**Picking one of the films that contain tantalum by its density of states near the Fermi level**

The search runs over 15 films that contain tantalum. The target density of states near the Fermi level is 0.70 states/eV per atom, within 0.03 states/eV per atom. One candidate at a time gets a PBEsol calculation in the unnamed plane-wave code. We start from what earlier calculations give us. That is the mean nearest-neighbour distance of every candidate, listed below.

| candidate | crystal structure | film | mean nearest-neighbour distance (Å) |
|---|---|---|---|
| Ta2NbTe6(010) | C2/m | 3.6 Å | 2.66 |
| Ta2NbSi2Ge4(001) | – | 13 Å, Ge at the surface | 2.61 |
| TiTaSi4(100) | Amm2 | 3.5 Å | 2.47 |
| Ta7P2C5(11-20) | – | 11 Å, P at the surface | 2.25 |
| ZrTaCu(100) | I4mm | 4.3 Å | 2.67 |
| Ta2Nb3CN4(110) | I4/mmm | 8.8 Å | 2.15 |
| TiTa2Si2(100) | P4/mbm | 13.2 Å | 2.51 |
| HfTaC2(11-20) | R-3m | 9.6 Å | 2.16 |
| Ta6Mo(001) | C2/m | 14.5 Å | 2.75 |
| Ta8Co(110) | I4/mmm | 13.5 Å | 2.71 |
| HfTa4C5(100) | C2/m | 9.1 Å | 2.10 |
| TaCo2Cu(11-20) | P3m1 | 8.0 Å | 2.38 |
| TaW(010) | P2/m | 15.9 Å | 2.72 |
| Ta2Ni3(100) | P4/nmm | 7.8 Å | 2.49 |
| Hf2Ta3C5(010) | Immm | 9.0 Å | 2.17 |

Earlier results for films that contain tantalum show a trend. Those with a larger mean nearest-neighbour distance mostly have a higher density of states near the Fermi level. We use this to guide the choice. First up is TiTaSi4(100), which gives 0.99 states/eV per atom. The value is above the target. Next comes a crystal with a smaller mean nearest-neighbour distance: Ta7P2C5(11-20), at 2.25 Å. Its result is 0.73 states/eV per atom. That result falls inside the tolerance. The search ends here with this crystal, after two runs.